We want the share of Pd replaced by Ni that brings the density of FeCoPd (P3m1) to 8.5 g/cm³. A deviation of up to 0.1 g/cm³ is accepted. The runs use MACE-MPA-0, in MACE. Only a fixed set of settings is allowed: 0, 33.3, 66.7 and 100 %.

At 33.3 %, the starting point, the value is 9.1 g/cm³. The result lies above the target, and one run gives no direction. So we also run at 0 %, which gives 9.4 g/cm³.

From the last two runs, a linear estimate gives roughly 100 %. The closest setting we can use is 100 %. There the value is 8.5 g/cm³. This meets the target of 8.5 g/cm³. We stop here.